Tuning the minimum direct gap of CdS (zinc blende) by pressure

Goal: find the pressure at which the minimum direct gap of CdS (zinc blende) reaches 1.11 eV, within 0.01 eV. Calculated with PBE in VASP 6.6.1. We can compute at 0, 2, 4 and 8 GPa and at no other settings.

Started at 0 GPa. Result: 1.04 eV. The first run used the setting at one end of the range. Its value was too low. Only settings on one side are left, so 4 GPa is next. It gives 1.18 eV.

By a straight line through the last two points, the target lies at about 2.0 GPa. The run at 2 GPa, the closest setting available, gives 1.11 eV. Close enough to 1.11 eV. Search done after three runs.